The target here is a minimum direct gap of 5.98 eV for SiO2 (I4_1/amd), accepted within 0.06 eV. Runs at different values of the biaxial strain in the (100) plane are calculated with revPBE in Quantum ESPRESSO until one meets it. Only the settings 0, +1.5, +3 and +4.5 % can be computed.

A first run is made at 0 %. It gives 6.40 eV. Because the first run was made at an extreme setting and came out too high, every remaining choice lies on one side of it. The workflow therefore moves to +1.5 %, and this run returns 5.99 eV. The search is complete after two runs, because this value is within the tolerance.